The question now is at which biaxial strain in the (0001) plane the volume per atom of MgZn4Cd3O8 (P3m1) reaches 13.63 Å³, to within 0.02 Å³. I answer it with PBEsol calculations in VASP 6.6.1. The runs I have available cover -2, -1, 0, +1 and +2 % and nothing in between.

I begin at 0 %, which gives 13.40 Å³. The current result is too low. I use the fact that stretching a crystal usually gives it more volume, so +1 % is the natural next step. It gives 13.52 Å³. A straight line through the last two runs reaches the target at about +1.9 %. The nearest setting available is +2 %, which gives 13.63 Å³. That is within the tolerance, so I stop here.